# Data for BaSrTi2O6 (Fm-3m): volume per atom against biaxial strain in the (001) plane

For BaSrTi2O6 (Fm-3m), the biaxial strain in the (001) plane is to be found at which the volume per atom equals 11.49 Å³ to within 0.03 Å³. The question is answered by calculations with PET-OMAD-S, using UPET. No settings other than -4.5, -3, -1.5 and 0 % were considered in the calculations.

The first run, at -1.5 %, gives 11.94 Å³. The next run used -4.5 %, which gave 11.48 Å³. This setting was chosen on the side indicated by physics, since stretching a crystal usually gives it more volume and the preceding value was too high. The target 11.49 Å³ is thereby reached within the tolerance, and no further runs were made. By interpolation between the runs, a value of exactly 11.49 Å³ corresponds to about -4.43 %.